The question was at which share of Se replaced by S the formation energy of Tl3AsSe3 (R3m) reached -0.287 eV/atom, within 0.002 eV/atom. It was answered with PBEsol calculations in GPAW 26.7.0. Runs were available for 0, 33.3, 66.7 and 100 %, and only for these.

The first run, at 33.3 %, gave -0.261 eV/atom. Since the result was too high and a single run gave no direction, a second run followed at 66.7 %. The result was -0.275 eV/atom.

A linear estimate from the last two runs put the target at about 95 %. The run was made at 100 %, the closest setting available, and gave -0.286 eV/atom. This was within the tolerance, and the search ended after three runs.